I wanted to know at which strain along [100] under uniaxial stress the uniaxial stress of CuAgAu2Sn2 (Immm) would come to -0.6 GPa, within 0.1 GPa. This was worked out with r2SCAN calculations in VASP. For this question, the available settings were -2, -1, +1 and +2 %, and each run used one of these values.

The first run, at -2 %, gave -0.9 GPa. At this point the value was too low. From physics, more stretching needs more tensile stress. Following this, +1 % was run next and gave 0.6 GPa. A linear estimate based on the last two runs gave about -1.4 %. The run at the nearest available setting, -1 %, gave -0.6 GPa. The result was within the tolerance, and the search ended here after three runs.